Target: a band gap of 2.78 eV, within 0.06 eV, among 10 crystals that contain gallium. Each candidate is calculated in turn with PBE+D2 in Quantum ESPRESSO. Structures were relaxed beforehand with PBEsol, not with the method used here.

Known in advance for all candidates is the mean atomic mass, given in the following table.

| candidate | mean atomic mass (u) |
|---|---|
| GaNi3 (Cu3Au type) | 61.5 |
| AlGa2Sb2P (I-4m2) | 73.5 |
| Al4GaP5 (Imm2) | 33.3 |
| AlGaIn2S6 (R3) | 51.9 |
| ScNbGa2 (P4/mmm) | 69.3 |
| AlGa2PN2 (I-4m2) | 37.6 |
| Ga2AsN (R3m) | 57.1 |
| GaInSbP (Pmm2) | 84.3 |
| Al2GaIn3N6 (Cm) | 46.0 |
| Ga2O3 (R-3c) | 37.5 |

The choice was guided by earlier results for crystals that contain gallium: where the mean atomic mass is higher, the band gap is mostly smaller.

The search starts with Al2GaIn3N6, for which a band gap of 0.96 eV is obtained. The value lies below the target. A lower mean atomic mass is therefore sought, and Ga2O3, at 37.5 u, gives 2.77 eV. The crystal sought has been found.